A screen of crystals that contain nitrogen for a given band gap

The question here is which of the 14 crystals that contain nitrogen comes to a band gap of 1.3 eV, to within 0.1 eV. Calculations are done one candidate at a time, with revPBE in PySCF 2.15.1. The calculations use structures previously relaxed with a different method, PBEsol. For reference, the mean atomic mass of every candidate is given below.

| candidate | mean atomic mass (u) |
|---|---|
| WMoN2 (P-3m1) | 76.95 |
| ZrMoN2 (P-3m1) | 53.80 |
| InAlN2 (P4/mmm) | 42.45 |
| Si3N4 (Fd-3m) | 20.04 |
| B3As2N (P3m1) | 32.71 |
| AlGa5N6 (P3m1) | 38.30 |
| Al3InN4 (Pm-3m) | 31.47 |
| ScN (rock salt) | 29.48 |
| LuAl3N4 (P3m1) | 38.99 |
| GaW3N (Pm-3m) | 127.05 |
| Sc5AlN6 (P-6m2) | 27.98 |
| ScAl3N4 (P3m1) | 22.74 |
| AlIn3N4 (Pm-3m) | 53.43 |
| ZrNbN2 (Pmm2) | 53.04 |

Earlier work on crystals that contain nitrogen suggests that their mean atomic masses and band gaps mostly move in opposite directions, a higher mean atomic mass going with a smaller band gap. That guided the selection here.

1. A first calculation for ZrNbN2 returns 0.0 eV.
2. With the result too low, the next choice is ScAl3N4, which has a lower mean atomic mass (22.74 u). The calculation gives 3.1 eV.
3. On a linear estimate the target corresponds to a mean atomic mass of about 40.33 u. Among those left, LuAl3N4 lies closest with 38.99 u. Its result is 2.9 eV.
4. To bring the value down, a candidate with a higher mean atomic mass is needed. InAlN2, whose mean atomic mass is 42.45 u, gives 1.3 eV.

InAlN2 meets the target with 1.3 eV, after four runs.